Out of 11 films that contain bromine, the goal is one with an electron affinity of 2.08 eV, within 0.10 eV. Candidates are calculated one after another with HSE06 in VASP. Before these calculations, the structures had been relaxed with a different method, PBE. Earlier calculations give the following band gaps for the candidates:

```json
[
  {"candidate": "NaAgBrCl(11-20)", "crystal structure": "R3m", "film": "6.2 Å", "band gap (eV)": 3.87},
  {"candidate": "Sr4BrN2F(11-20)", "crystal structure": "–", "film": "8 Å, Br at the surface", "band gap (eV)": 1.50},
  {"candidate": "Ge3Br(0001)", "crystal structure": "–", "film": "10 Å, H-capped, Br at the surface", "band gap (eV)": 0.60},
  {"candidate": "PbSbBrO2(100)", "crystal structure": "I4mm", "film": "7.9 Å", "band gap (eV)": 2.76},
  {"candidate": "Rb2SnBr6(111)", "crystal structure": "Fm-3m", "film": "12.7 Å", "band gap (eV)": 2.55},
  {"candidate": "Na5Br4Cl(100)", "crystal structure": "I4/mmm", "film": "8.4 Å", "band gap (eV)": 4.78},
  {"candidate": "SrBiBrO2(100)", "crystal structure": "Cmcm", "film": "5.9 Å", "band gap (eV)": 3.57},
  {"candidate": "Sr3H4Br2(111)", "crystal structure": "–", "film": "10 Å, Br at the surface", "band gap (eV)": 3.00},
  {"candidate": "K2IBr(110)", "crystal structure": "P4/mmm", "film": "14.8 Å", "band gap (eV)": 4.30},
  {"candidate": "Cu3I2Br(100)", "crystal structure": "Imm2", "film": "4.2 Å", "band gap (eV)": 3.22},
  {"candidate": "Li4BrCl3(11-20)", "crystal structure": "R-3m", "film": "9.3 Å", "band gap (eV)": 5.69}
]
```

Earlier results for films that contain bromine show that those with a larger band gap mostly have a smaller electron affinity. That is a useful guide when choosing the next candidate.

1. The calculation for Sr3H4Br2(111), the first candidate, gives 4.32 eV.
2. The result is above the target, so I moved to a crystal with a larger band gap, namely Li4BrCl3(11-20) (5.69 eV). That gives 1.51 eV.
3. The linear estimate through the last two runs is a band gap near 5.14 eV. The best match left is Na5Br4Cl(100), with 4.78 eV, giving 2.07 eV.

So this crystal is the one, found after three runs.